Search over strain along [110] under uniaxial stress for a target uniaxial stress of NbRu (P4/mmm)

This search looked for the strain along [110] under uniaxial stress that brought the uniaxial stress of NbRu (P4/mmm) to 1.844 GPa, within 0.400 GPa, using PBE calculations in CP2K 2026.2. No runs were possible at settings other than -2.4, -1.2, +1.2 and +2.4 %.

The starting point was -2.4 %, where the value came out as -3.799 GPa. The last value was too low. The next setting, +1.2 %, was taken from the side indicated by the fact that more stretching needs more tensile stress, and the run gave 1.879 GPa.

Since this lay within the tolerance, the search was complete. Interpolating between the runs put exactly 1.844 GPa at about +1.18 %.